### Searching over pressure for a target density in SrNbSeO2 (P4/mmm)

Here we search for one setting. What pressure brings the density of SrNbSeO2 (P4/mmm) to 6.01 g/cm³? We accept any result within 0.03 g/cm³. The runs use UPET with PET-MAD-S 1.6. The available settings are 0, 5, 10 and 15 GPa. No values in between can be computed here.

The first run is at 0 GPa. It gives 5.54 g/cm³. Physics tells us that pressure raises the density. The value is too low, so we step to 5 GPa. The result is 5.75 g/cm³. A linear estimate from the last two runs puts the target near 11.2 GPa. We take the closest setting we have, 10 GPa. The result is 5.94 g/cm³. Right direction, too small a step. We continue to 15 GPa. There the value is 6.10 g/cm³. Neither 10 GPa nor 15 GPa works. They are neighbouring settings, and the target of 6.01 g/cm³ lies between their results, but outside the tolerance of each. The best we can offer is 10 GPa, with 5.94 g/cm³. A straight line between the two points crosses the target at about 12.2 GPa.